Sought: one of 10 crystals with the spinel structure with a band gap of 1.76 eV, within 0.10 eV. Candidates are calculated one at a time with SCAN in VASP. The volume per atom of each candidate, known from earlier calculations, is listed below.

```
candidate  volume per atom (Å³)
MgCo2S4                    16.5
Sc2CdS4                    22.3
Al2CdTe4                   29.2
In2CdS4                    23.1
Al2CdS4                    19.4
MgGa2O4                    10.3
MgTi2O4                    10.8
MgAl2O4                     9.4
MgIn2O4                    12.7
MgCr2O4                    10.4
```

The choice is guided by earlier results for crystals with the spinel structure: a larger volume per atom usually comes with a smaller band gap.

The search starts with MgGa2O4, which gives 4.01 eV. This is too high, so the next candidate has a larger volume per atom: Al2CdS4, with 19.4 Å³. It gives 3.01 eV. The value lies above the target, so In2CdS4 is chosen for its larger volume per atom, 23.1 Å³. It yields 1.72 eV. This is within the tolerance, and the search stops at this crystal after three runs.